## Finding the pressure that gave ScAlO3 (R3c) a set density

The question was at which pressure the density of ScAlO3 (R3c) came to 4.216 g/cm³, within 0.006 g/cm³. This was answered by PBEsol calculations in VASP. We could run the calculations at 0, 2, 4 and 6 GPa, and at no other settings.

First run at 0 GPa: 4.085 g/cm³. Result too low. Because pressure raises the density, the search moved to 2 GPa, which returned 4.129 g/cm³.

A straight line through the last two runs reached the target at about 6.0 GPa. The nearest available setting was 6 GPa, which gave 4.215 g/cm³. The result lay within the tolerance, so the search stopped there.